We sought the strain along [11-20] under uniaxial stress at which the maximum zone-centre phonon frequency without LO shift of ZnSiN2 (R3m) reaches 1001.89 cm⁻¹ to within 0.40 cm⁻¹, using PBEsol calculations in VASP 6.6.1. Runs are available at -2.25, -1.5, -0.75 and 0 % and at no other settings.

At 0 %, the initial run gave a value of 999.20 cm⁻¹. The result at the limiting setting was too low, which left a single direction open for the search. The value obtained with -1.5 % was 1004.72 cm⁻¹. The last two results, joined by a straight line, point to about -0.73 %. A calculation at the nearest available setting, -0.75 %, gave 1001.95 cm⁻¹. With this value inside the tolerance, the search was concluded.